### Which of the crystals that contain iodine has the wanted minimum direct gap

Target minimum direct gap: 0.81 eV, within 0.10 eV. Candidates: 11 crystals that contain iodine. Calculated one by one, PBEsol, Quantum ESPRESSO. Each candidate already has a calculated formation energy. The values are below.

| candidate | formation energy (eV/atom) |
|---|---|
| Cs3KIBrCl2 (P4/mmm) | -1.86 |
| LiI (CsCl type) | -1.12 |
| Ba2PI (R-3m) | -1.53 |
| RbAgI2 (P-3m1) | -0.92 |
| K2MgI4 (I4/mmm) | -1.42 |
| BaSrI2F2 (R-3m) | -2.69 |
| CsRbICl (P4mm) | -1.81 |
| Cu2HgI4 (I-42m) | -0.38 |
| Ca2MgHgI2N2 (Cmm2) | -0.74 |
| Li6MgI8 (Fm-3m) | -1.36 |
| Cs3RbIBrCl2 (P4/mmm) | -1.87 |

For crystals that contain iodine, a higher formation energy mostly goes with a smaller minimum direct gap. That is from earlier results. We use it to pick the next candidate. K2MgI4 first. Result: 2.91 eV. Too high. Next comes Cu2HgI4, whose formation energy is higher at -0.38 eV/atom. Its result is 0.56 eV. From the last two results, a straight line points to a formation energy of about -0.49 eV/atom. Ran Ca2MgHgI2N2 (-0.74 eV/atom): 0.83 eV. The crystal we looked for is found. The search ends.